The question is which of the 13 crystals of space group P-4m2 that contain tellurium reaches a mean nearest-neighbour distance of 2.9244 Å within 0.0100 Å. Each candidate gets its own calculation with PET-MAD-S 1.6 in UPET 0.3.1. The mean atomic mass of each candidate is listed below. These values are already known.

| candidate | mean atomic mass (u) |
|---|---|
| NaIn3Sb2Te2 | 108 |
| Cd4Te3Se | 114 |
| KIn3Sb2Te2 | 110 |
| CdPbTe2 | 144 |
| ZrTeO | 78 |
| Cd2TeS | 96 |
| MgCdTe2 | 98 |
| Ga3AgAs2Te2 | 90 |
| LiIn3Sb2Te2 | 106 |
| Hg4Te3Se | 158 |
| Zn4Te3Se | 90 |
| Mg2TeSe | 64 |
| ZrSnTe4 | 120 |

In crystals of space group P-4m2 that contain tellurium, mean atomic mass and mean nearest-neighbour distance mostly rise together, according to earlier results. So a higher mean atomic mass points to a larger mean nearest-neighbour distance. This guides the choice.

1. The first calculation, for MgCdTe2, gives 2.8058 Å.
2. This is below the target. A candidate with a higher mean atomic mass is needed, and Cd4Te3Se (114 u) is chosen. It gives 2.7790 Å.
3. Cd4Te3Se moved the result the wrong way despite its mean atomic mass. The mean atomic mass does not decide everything. The search continues. To raise the value, the search moves to a higher mean atomic mass and takes CdPbTe2 (144 u), which gives 2.9288 Å.

This crystal matches the target. The search ends after three runs.